For InS (sheet), the share of S replaced by P is sought at which the maximum gap near the Fermi level equals 1.301 eV, with a tolerance of 0.070 eV. The values are obtained from calculations with r2SCAN in GPAW. The set of permitted settings comprises 0, 5.56, 12.5 and 25 % and nothing beyond these.

At 25 %, the first run produces a value of 0.795 eV.

The search began at the edge of the range of settings, where the computed value proved too low. All remaining candidates lie on a single side, and among them 5.56 % is examined next, with a result of 1.276 eV.

This agrees with the target within the tolerance, so no further calculation is required.